Our goal is a crystal with an electron affinity of 3.3 eV, allowing 0.1 eV either way. There are 11 films with (010) faces to choose from, and each calculation, done with PBEsol in Quantum ESPRESSO, covers one of them.

The table below lists the band gap of each candidate, known from earlier calculations.

```
candidate       crystal structure             film  band gap (eV)
SnS(010)                     Pnma            8.1 Å           1.07
LaY3O6(010)                    Cm            7.3 Å           2.72
ScGaN2(010)                Pmc2_1           17.8 Å           1.76
YTaO4(010)                   P2/c            5.4 Å           4.69
Mg3Zn2O5(010)                Immm            4.2 Å           2.38
Ga2AsP(010)                    Cm            5.9 Å           0.90
ZnSiS3(010)                    Cc           11.1 Å           1.73
Ga2InP3(010)                 Imm2           17.7 Å           0.78
ZnHg2Te2S(010)               Imm2            8.8 Å           0.48
K3Na2Cl5(010)                Immm            9.1 Å           4.96
SiGe(010)                    Ama2  5.5 Å, H-capped           1.84
```

To choose the next candidate, we use a trend from earlier results for films with (010) faces: where the band gap is larger, the electron affinity is mostly smaller.

The first candidate is LaY3O6(010). Its electron affinity comes out as 1.4 eV. Being below the target, the result points to a smaller band gap. For ZnHg2Te2S(010) (band gap 0.48 eV), the calculation gave 4.4 eV. From the last two results, a straight line points to a band gap of about 1.30 eV. Among those left, SnS(010) is closest with 1.07 eV. The calculation gives 4.1 eV. Using a linear estimate through the last two points, we aim for a band gap of about 2.64 eV. That leads us to Mg3Zn2O5(010), with 2.38 eV, and the result is 2.8 eV. The last two results define a straight line that meets the target at a band gap of around 1.88 eV. The nearest remaining crystal is SiGe(010) (1.84 eV), which gives 3.4 eV. The result is close enough, so the search can stop here with this crystal.